This section describes how I searched for the share of Si replaced by Ge at which the formation energy of SiO2 (P6_322) equals -2.3364 eV/atom within 0.0600 eV/atom, with calculations at the MACE-MPA-0 level in MACE 0.3.16. Only 0, 25, 50, 75 and 100 % can be used as settings.

I started at 75 %, which gives -2.0642 eV/atom.

The first result exceeds the target. To find out which way to go, I made a second run at 50 % and obtained -2.3624 eV/atom.

The value is within the tolerance, so the search was complete after two runs.